So, for ZrS2 (CdI2 type): which share of S replaced by Se brings its density to 3.75 g/cm³, to within 0.08 g/cm³? We'll work it out with r2SCAN+D3(BJ), using VASP. The runs are limited to 0, 25, 50, 75 and 100 %, with nothing in between.

The first run, at 50 %, gives 4.63 g/cm³. That's too high, and from one run we can't tell which way to go, so we try 75 %. It gives 5.02 g/cm³.

That moved us away from the target. Next is 0 %, on the other side, giving 3.79 g/cm³. This is close enough to 3.75 g/cm³, within the tolerance, so the search is done after three runs.